Which pressure gives Si3P4 (P6_3/m) a lattice parameter a of 9.665 Å, to within 0.004 Å? PBE+D3(BJ) runs in SIESTA 5.4.2 settle this. Runs are possible only at the following settings: 0, 0.5, 1, 1.5 and 2 GPa.

Starting at 0 GPa, the result is 9.726 Å. 0.5 GPa is chosen next, because the value is too high and pressure usually shortens the lattice parameters. It gives 9.704 Å. The last two runs give a linear estimate of about 1.39 GPa. At 1.5 GPa, the nearest available setting, the result is 9.663 Å. This matches the target of 9.665 Å within the tolerance, so the search ends after three runs.